We searched 11 crystals that contain yttrium for one with a formation energy of −0.8783 eV/atom, within 0.1000 eV/atom. Each candidate was calculated in turn with MACE-MPA-0 in MACE. For each candidate, the volume per atom is known from earlier calculations, as shown in the following table.

```
candidate,volume per atom (Å³)
YAuO3 (R32),14.4
YTaSi2O8 (I-4),10.3
YSc3Ga3N7 (I4mm),11.5
YAlPd (P-62m),20.5
YTaW4 (F-43m),18.7
LiY3TeSeS3 (P-6),37.3
Y2PdO4 (I4/mmm),13.4
La2YAlO6 (C2/m),13.3
Y4Pt4Ge3Sn (P-43m),23.0
Y2Sc2AlInSb6 (P2/m),27.5
NaYZr2O6 (Amm2),14.6
```

We guided the choice by a trend seen in earlier results for crystals that contain yttrium. Those with a larger volume per atom mostly show a higher formation energy.

Y2Sc2AlInSb6 was calculated first. It gives −0.5651 eV/atom. To lower the result, we chose Y4Pt4Ge3Sn, whose volume per atom is smaller (23.0 Å³). This gives −0.9339 eV/atom. This is the crystal that was sought.